The biaxial strain in the (001) plane at which the band gap of ZrO2 (Pca2_1) equals 3.860 eV, to within 0.005 eV, is found by calculations in GPAW 26.7.0 with PBEsol. The set of settings for which results can be obtained is limited to -3, -2, -1 and 0 %.

First run: 0 %, result 3.871 eV.

The first run used a setting at one end of the range, and its value was too high. Only settings on one side remain, so the next run uses −1 %. It gives 3.859 eV.

This meets the target: at −1 %, the value is 3.859 eV. The search took two runs.